Which of 9 crystals of space group I4mm that contain germanium had a bulk modulus of 207.9 GPa, within 6.0 GPa? To find out, we calculated the bulk modulus of one candidate at a time, using r2SCAN in the unnamed code.

For each candidate, the formation energy was available from earlier calculations, and we gathered these values into the table below.

| candidate | formation energy (eV/atom) |
|---|---|
| TaWGe | 0.066 |
| SrAuGe3 | −0.412 |
| SrCuGe3 | −0.343 |
| VWGe | −0.023 |
| SrPdGe3 | −0.563 |
| MoSiGe | −0.257 |
| WSiGe | −0.063 |
| Fe2Si3Ge | −0.094 |
| TiWGe | −0.214 |

We used a trend seen in earlier results for crystals of space group I4mm that contain germanium: those with a higher formation energy mostly had a higher bulk modulus. This guided which candidate we picked.

1. Our first calculation was for TiWGe, which gave 194.3 GPa.
2. The last value was too low, so we looked for a higher formation energy. With −0.094 eV/atom, Fe2Si3Ge fit, and it gave 185.3 GPa.
3. With Fe2Si3Ge the value went the wrong way, even though the rule of thumb said otherwise. The formation energy was clearly not the only factor. We kept searching. Since the value was too low, the next candidate needed a higher formation energy. We took VWGe (−0.023 eV/atom), which gave 220.6 GPa.
4. Using a linear estimate from the last two results, we expected the target at a formation energy of about −0.049 eV/atom. Among the remaining candidates, WSiGe was nearest, at −0.063 eV/atom. It gave 210.0 GPa.

That was close enough, and we had found the crystal we were after.